A crystal with the target maximum zone-centre phonon frequency without LO shift among crystals that contain selenium

I want to find which of 10 crystals that contain selenium has a maximum zone-centre phonon frequency without LO shift of 160.20 cm⁻¹, within 6.00 cm⁻¹. I calculate the maximum zone-centre phonon frequency without LO shift one candidate at a time with r2SCAN in VASP.

For reference, here is the mean nearest-neighbour distance of every candidate from earlier calculations.

```
candidate     structure  mean nearest-neighbour distance (Å)
MgScSe2I          I-4m2                               2.6708
MnCdSe2             R3m                               2.5755
ZnSe        zinc blende                               2.4530
Rh3Ge2Se2          R-3m                               2.4816
Pb2TeSe          P4/mmm                               3.1783
HgCdSe2           P-4m2                               2.6642
SnPbSeS            Pmm2                               2.8627
MgCd3TeSe3         P3m1                               2.6497
Pb3SeS2           P-3m1                               3.0084
Sn2PbSe3          P-3m1                               3.0234
```

In earlier results for crystals that contain selenium, the mean nearest-neighbour distance and the maximum zone-centre phonon frequency without LO shift mostly move in opposite directions, with a larger mean nearest-neighbour distance usually meaning a lower maximum zone-centre phonon frequency without LO shift. This guides my choice.

I start with SnPbSeS, which gives 175.49 cm⁻¹. To bring the value down I go to a larger mean nearest-neighbour distance: Pb3SeS2 at 3.0084 Å gives 231.45 cm⁻¹. With Pb3SeS2 the value went the wrong way, contrary to the rule of thumb. The mean nearest-neighbour distance alone does not decide it, and I go on. To bring the value down I go to a larger mean nearest-neighbour distance: Pb2TeSe at 3.1783 Å gives 78.26 cm⁻¹. The last two results define a straight line that reaches the target at a mean nearest-neighbour distance of about 3.0874 Å. Of the candidates not yet calculated, Sn2PbSe3 (3.0234 Å) is closest, and its result is 158.24 cm⁻¹. The result is close enough to 160.20 cm⁻¹, which makes this the crystal I was after.